Goal: a band gap of 0.956 eV for ScAlInN3 (P3m1), within 0.008 eV, by adjusting the shear strain between [1-100] and [0001]. All runs use PBE in VASP 6.6.1. In this workflow I am limited to the settings 0, +1.8, +3.6 and +5.4 %.

My first run is at 0 % and gives 1.010 eV. Because the first run, at the end of the range, gave a value that was too high, I could only move in one direction. I chose +3.6 % and obtained 0.900 eV.

From the last two runs, a linear estimate gives roughly +1.8 %. I use +1.8 %, as close as the settings allow, and get 0.953 eV. That is within the tolerance, so the search stops here.